**Determination of the biaxial strain in the (0001) plane at which Ga4TeSe2S (P3m1) attains a target density**

The question addressed was at which biaxial strain in the (0001) plane the density of Ga4TeSe2S (P3m1) attains 5.10 g/cm³, within 0.01 g/cm³. It was answered by PBE+D3(BJ) calculations performed with GPAW. Only the settings -3.6, -2.4, -1.2 and 0 % can be used for the runs.

The first run, at 0 %, gave 4.93 g/cm³. A value that is too low has been obtained up to this point. Since stretching a crystal usually lowers its density, the setting -1.2 % is selected next, and the result is 5.01 g/cm³.

A straight line through the last two runs reaches the target at about -2.5 %. The nearest available setting, -2.4 %, was used next and gave 5.10 g/cm³. The target of 5.10 g/cm³ is thus met within the tolerance, and the search is ended after three runs.

The following table lists every run in the sequence in which it was carried out.

\begin{tabular}{lr}
\hline
strain (\%) & density (g/cm³) \\
\hline
0 & 4.93 \\
-1.2 & 5.01 \\
-2.4 & 5.10 \\
\hline
\end{tabular}